I searched 15 films that contain aluminium for an electron affinity of 1.2 eV, allowing 0.1 eV. The calculations were made with PBE+D4 in CP2K 2026.2, one candidate after another. All structures had first been relaxed with PBEsol, and the calculations were made on those.

The table below lists the band gap of each candidate, as known from earlier calculations.

```
candidate,crystal structure,film,band gap (eV)
AlCuTe2(110),I-42d,4.2 Å,1.78
Al3Ga2SbAs4(11-20),R3m,6.1 Å,0.16
Al2In3As4N(010),R3m,8.1 Å,0.81
GaAl3N4(11-20),P3m1,6.3 Å,2.58
AlN(001),rock salt,16.2 Å,3.58
GaAlN2(11-20),R3m,7.8 Å,1.95
Al2InAs2P(010),Cm,6.1 Å,0.44
AlGaPN(11-20),P3m1,3.5 Å,2.51
AlGa4As5(100),I-4,9.0 Å,0.82
InAlN2(11-20),P3m1,5.0 Å,0.76
Al5As3P2(100),Imm2,4.0 Å,2.11
AlInTeC(11-20),R3m,3.6 Å,0.97
AlGa3Sb4(010),Cm,4.3 Å,1.06
AlBiO3(11-20),R3c,10.7 Å,2.16
AlSb(110),zinc blende,8.7 Å,0.73
```

The search was guided by a trend seen in earlier results for films that contain aluminium, namely that a larger band gap mostly comes with a smaller electron affinity.

Starting with AlSb(110), I obtained an electron affinity of 4.2 eV. As the value was too high, I moved to AlN(001), whose band gap of 3.58 eV is larger. It gave 1.2 eV. This crystal is therefore the one sought, found after two runs.